Exercise: finding a target shear modulus among crystals that contain arsenic

In this exercise, the shear modulus of 12 crystals that contain arsenic is calculated one candidate at a time, using GFN1-xTB in tblite 0.8.0, until one comes within 0.40 GPa of 24.94 GPa.

The following table gives the mean nearest-neighbour distance for each candidate, as found in earlier calculations.

```
candidate	mean nearest-neighbour distance (Å)
Al2GaAs3 (I-4m2)	2.431
Al8As5P3 (P2)	2.387
AlGa6InAs4P4 (P1)	2.432
AlGa4SbAs4 (R3m)	2.487
Al8AsP7 (Pmm2)	2.397
Al2Ga2SbAsP2 (Pm)	2.414
Al5As4P (Imm2)	2.395
Al2Ga2SbAs3 (Pm)	2.454
In2AsP (Ama2)	2.590
Al5AsP3N (Imm2)	2.299
Al2Ga2InAs4P (Cm)	2.415
AlGa2As3 (Imm2)	2.444
```

For crystals that contain arsenic, previous calculations suggest that as the mean nearest-neighbour distance rises, the shear modulus tends to fall. We choose the next candidate on that basis.

The search begins with Al2GaAs3, for which the result is 28.41 GPa. Since the value is too high, we try AlGa4SbAs4, whose mean nearest-neighbour distance is larger at 2.487 Å. The result is 25.13 GPa. That is within the tolerance, so the search ends here after two runs.